The task is to pick out, from 11 crystals of two elements, a crystal whose maximum zone-centre phonon frequency without LO shift is 222 cm⁻¹ within 8 cm⁻¹. Each candidate is calculated in turn with r2SCAN, using VASP.

We already have the bulk modulus of each candidate from earlier calculations. I have listed them here:

```
candidate,structure,bulk modulus (GPa)
V2C,CdI2 type,239.00
TaAl,Cmmm,167.51
Al2Co,antifluorite,126.94
VSe,WC type,144.17
VCr,CsCl type,239.62
CaGa2,cubic Laves,57.17
CsI,rock salt,9.73
YNi2,cubic Laves,127.97
PtPb,NiAs type,108.12
ThRh3,Cu3Au type,184.71
AlCo,CsCl type,199.45
```

What helps here is that, for crystals of two elements, earlier results show a higher bulk modulus mostly going with a higher maximum zone-centre phonon frequency without LO shift. I picked candidates on that basis. The first calculation, for V2C, gave 685 cm⁻¹. The result lies above the target. The next candidate was CaGa2, with a lower bulk modulus of 57.17 GPa, and it gave 217 cm⁻¹. Since that is close enough to 222 cm⁻¹, this crystal is the one the search was meant to find, and the search ends after two runs.